# Crystals of three elements: search for a crystal with the required band gap

Among 9 crystals of three elements, a crystal with a band gap of 1.4 eV (tolerance 0.2 eV) was sought. Each candidate was calculated in turn with mBJ in VASP. Structural relaxation had been done separately, with PBE. The table below gives the known mean atomic mass for every candidate.

\begin{tabular}{lrr}
\hline
candidate & structure & mean atomic mass (u) \\
\hline
Ga3PN2 & Imm2 & 44.7 \\
Al2GaN3 & P-3m1 & 27.6 \\
Co2SiGe & P2\_1 & 54.6 \\
NaYO2 & R-3m & 36.0 \\
SnTe2O6 & Pa-3 & 52.2 \\
Al2GaSb3 & Cc & 81.5 \\
Zr3HfSe8 & Pmm2 & 90.3 \\
ScInO3 & R3c & 41.6 \\
Y2Mg3As4 & P-43m & 61.2 \\
\hline
\end{tabular}

Previous results for crystals of three elements had shown that a higher mean atomic mass was mostly accompanied by a smaller band gap, and the next pick was based on this. Run one was done for ScInO3 and gave 4.5 eV. With the result too high, the search moved to a higher mean atomic mass: Al2GaSb3 (81.5 u), which gave 1.4 eV. This crystal fulfilled the target, 1.4 eV, and the search ended after two runs.